In this exercise, the band gap of 12 crystals of space group Imm2 is calculated candidate by candidate with HSE06 in VASP 6.6.1, until one is found at 0.53 eV within 0.08 eV. The structures on which these results rest had been relaxed with r2SCAN beforehand. The table below gives the mean atomic mass of every candidate, which is known beforehand.

\begin{tabular}{lr}
\hline
candidate & mean atomic mass (u) \\
\hline
In4Cu4Se7S & 81.1 \\
P3N5 & 20.4 \\
Ga2SeS2 & 56.5 \\
In3Sb2P & 103.2 \\
Al4GaSb5 & 78.6 \\
AlIn4As5 & 86.1 \\
Au2GeTe3 & 141.6 \\
KRu2BiO6 & 54.6 \\
Hg3Te2Se & 156.0 \\
Al3In2As4P & 64.1 \\
Al4Cu4Se7S & 59.2 \\
Ga2BAs2P & 55.2 \\
\hline
\end{tabular}

The choice is guided by a tendency seen in earlier results for crystals of space group Imm2: a higher mean atomic mass mostly goes with a smaller band gap.

For Al3In2As4P, the first candidate, the band gap is found to be 1.87 eV. As the result is too high, we proceed to In3Sb2P, whose mean atomic mass of 103.2 u is higher. The calculation gives 0.38 eV. From a linear estimate based on the last two results, the target should lie at a mean atomic mass of about 99.3 u. The nearest candidate left is AlIn4As5 (86.1 u), which gives 0.80 eV. The closest result of the search was 0.38 eV, obtained for In3Sb2P. It does not complete the exercise, however. The rule applied throughout, combined with the results so far, confines the wanted mean atomic mass to the interval from 86.1 u to 103.2 u, and no untried candidate has a value there. After three runs, the search is ended without a crystal being found.